Calculations with PW91 in Quantum ESPRESSO are made one candidate at a time to find which of 11 crystals that contain tungsten has a density of states near the Fermi level of 1.0 states/eV per atom, within 0.1 states/eV per atom. Previously calculated values of volume per atom are as follows.

```
candidate  structure  volume per atom (Å³)
TaWMo           P3m1                 16.58
WSi2          I4/mmm                 13.74
HfWN            P3m1                 13.79
TiWGe            R3m                 16.25
TaW             Cmmm                 17.02
TaW             R-3m                 17.57
Rb2WCl6        Fm-3m                 29.52
WN           WC type                 10.36
ZrWC2          P-6m2                 11.50
TaW2Mo        P4/mmm                 16.46
Ti3WSi4         Pmmm                 14.72
```

Earlier results for crystals that contain tungsten show that a larger volume per atom mostly comes with a higher density of states near the Fermi level. This trend guides the choice of candidates.

The search starts with Rb2WCl6, which gives 1.3 states/eV per atom.

Too high. Moving to a smaller volume per atom, the next candidate is TaW (R-3m) (17.57 Å³), with a result of 0.9 states/eV per atom.

The result agrees with the target of 1.0 states/eV per atom within the tolerance. The search ends with this crystal.